Using PBEsol in Quantum ESPRESSO 7.5, we search for the biaxial strain in the (001) plane that gives ZrO2 (P2_1/c) a band gap of 3.905 eV, within 0.020 eV. At settings other than -4.5, -3, -1.5 and 0 %, no runs could be done.

The first run, at 0 %, gives 3.593 eV. With the first run at the limit of the range and its value too low, only the settings on the far side were left to try. -1.5 % came next and gave 3.661 eV.

The last step went the right way but not far enough, so the next run is at -3 %, further on. It gives 3.895 eV. The difference from the target is within the tolerance, and the search was complete after three runs.